**Matching a desired Debye temperature across crystals that contain ruthenium**

To find a crystal among 14 crystals that contain ruthenium with a Debye temperature of 312 K (within 10 K), candidates were calculated one after another at the MACE-MPA-0 level using MACE 0.3.16. From earlier calculations, the volume per atom is available for all candidates. These values are listed below.

```
candidate,structure,volume per atom (Å³)
TiNb2Ru3,P4/mmm,15.5
NbCoIrRu,Pmmm,14.1
Al2RhRu,Heusler,13.5
Al3NiCuRu3,Amm2,13.1
TiCuAgRu,P4mm,15.1
CoRuSi2,P2_1,12.1
Co2PdRuSi8,P2/m,14.3
AlGaRu2,P4/mmm,13.8
Ba2TiRuO6,C2/m,13.8
Ta3AlRu2,P4/mmm,16.4
GaRu3Ge2,P6/mmm,16.9
NiRuGe2,P2_1,13.7
Al2CuRu,P4/mmm,13.4
Ba2TiRuO6,Fm-3m,13.2
```

Since earlier results for crystals that contain ruthenium show that a larger volume per atom mostly goes with a lower Debye temperature, the candidates are chosen with this in mind.

1. For the first candidate, Al2RhRu, the calculation gives 579 K.
2. With the result above the target, we turned to GaRu3Ge2, whose volume per atom of 16.9 Å³ is larger, and found 313 K.

With this result, the search has found the crystal it was looking for, after two runs.